The aim is to find the biaxial strain in the (100) plane at which AlIn3As2P2 (Cm) has a density of 4.639 g/cm³, within 0.020 g/cm³. Method: PBEsol in GPAW. The search is limited to 0, +1.5, +3 and +4.5 %, as runs at other settings are not possible.

The first run, at 0 %, gives 4.797 g/cm³. So far the result is too high. Because stretching a crystal usually lowers its density, the search moves to +1.5 %, which gives 4.698 g/cm³. A straight line through the two latest runs points to about +2.4 %. The run at +3 %, closest to it, gives 4.601 g/cm³. No setting meets the target. +1.5 % and +3 % are neighbours, and the target lies between their results, but neither is within the tolerance. The closest is +3 %, with 4.601 g/cm³. A straight line between the two results reaches 4.639 g/cm³ at about +2.4 %.

Below are the runs in sequence, as described above.

| strain (%) | density (g/cm³) |
|---|---|
| 0 | 4.797 |
| 1.5 | 4.698 |
| 3 | 4.601 |